Maximum zone-centre phonon frequency without LO shift of crystals of three elements: locating a target value

Which of the 12 crystals of three elements has a maximum zone-centre phonon frequency without LO shift of 115.56 cm⁻¹, within 20.00 cm⁻¹, is found by calculating candidates in turn with PBEsol in VASP 6.6.1.

The table gives the volume per atom of the candidates, taken from earlier calculations.

```
candidate     structure  volume per atom (Å³)
YSc5N6           P4/mmm                 11.76
Al2NiCu           P-6m2                 12.74
TiAl2Ru3          P-3m1                 13.50
In4N3Cl3             Cm                 20.59
VCu3Te4           P-43m                 24.44
Pb2TeSe           P-4m2                 42.62
NbGaO4            I-4m2                 12.17
Al2CuPd           P-3m1                 15.73
Ga3As2P            Imm2                 21.76
BaIF       half-Heusler                 35.45
BeSnS2             P3m1                 21.63
AlGa2Co2          P-3m1                 13.24
```

For crystals of three elements, earlier results indicate that the maximum zone-centre phonon frequency without LO shift is mostly lower where the volume per atom is larger. The choice of candidates follows this trend.

For NbGaO4, the first candidate, the calculated maximum zone-centre phonon frequency without LO shift is 667.42 cm⁻¹.

To lower the result, Pb2TeSe is taken next, with a larger volume per atom of 42.62 Å³. It gives 121.81 cm⁻¹.

Pb2TeSe meets the target with 121.81 cm⁻¹, after two runs.